Which of 15 crystals of three elements has an effective hole mass of 1.18 mₑ, to within 0.06 mₑ? I answer it with PBEsol in VASP, one candidate after another. Here is the band gap for each candidate, as known from earlier calculations.

| candidate | band gap (eV) |
|---|---|
| CsGeI3 (P4/mbm) | 0.3 |
| Al4SbAs3 (I-42m) | 1.0 |
| Sn2SO5 (C2/m) | 2.4 |
| MgZn5Se6 (Pmm2) | 1.4 |
| Rb3NaBr4 (Pm-3m) | 3.8 |
| Na3BS3 (C2/c) | 2.5 |
| Cd3Se2S (I-4m2) | 0.6 |
| BaTiO3 (Amm2) | 2.1 |
| Y3TaO7 (Cmcm) | 3.5 |
| Zn4Te3Se (Amm2) | 0.7 |
| Sc3In5N8 (Cmm2) | 0.9 |
| Cd4Te3Se (Pmm2) | 0.5 |
| Na2HgI4 (I-4) | 2.2 |
| SrPb3Te4 (Pm-3m) | 0.8 |
| YAlSe3 (R32) | 1.0 |

Among crystals of three elements, a larger band gap mostly goes with a larger effective hole mass, according to earlier results. That guides which candidate I try. I start with MgZn5Se6, which gives 0.26 mₑ. Since the result lies below the target, I pick Y3TaO7, whose band gap is larger at 3.5 eV. It gives 1.73 mₑ. From the last two results, a straight line gives about 2.7 eV for the band gap. I take Na3BS3 (2.5 eV), the nearest candidate left, and get 1.81 mₑ. Against the rule of thumb, Na3BS3 takes me further from the target. Clearly more than the band gap matters. Since the result lies above the target, I pick BaTiO3, whose band gap is smaller at 2.1 eV. It gives 1.20 mₑ. This meets the target 1.18 mₑ within the tolerance, and the search ends with this crystal.